The aim is to identify which of 8 crystals of space group P-3m1 has an effective hole mass of 0.21 mₑ, within 0.04 mₑ. The effective hole mass is calculated for one candidate at a time with PBE in CP2K 2026.2. The following values of band gap were taken from earlier calculations on the candidates.

```
candidate   band gap (eV)
CsAg3O2              1.36
Ca2PbCl6             3.96
Ca2PbBr6             3.09
Ca2PbF6              4.78
Mg2PbSe2S            1.08
MgPb2Se2S            0.59
Ba2SrSn3O9           0.31
AlGaCu2Se4           0.37
```

Earlier results for crystals of space group P-3m1 show that those with a larger band gap mostly have a larger effective hole mass. This is used to guide the choice of candidates.

1. Starting with Ca2PbCl6, a value of 1.30 mₑ was obtained.
2. Since the value was above the target, Ca2PbBr6 was tried next, with a smaller band gap of 3.09 eV. The result was 0.93 mₑ.
3. A linear estimate from the last two points places the target near a band gap of 1.40 eV. The closest remaining candidate is CsAg3O2, at 1.36 eV, which yielded 0.79 mₑ.
4. To bring the value down, the search moved to a smaller band gap: MgPb2Se2S, with 0.59 eV, gave 0.19 mₑ.

The target of 0.21 mₑ is thereby met within the tolerance, and this crystal is identified as the one sought.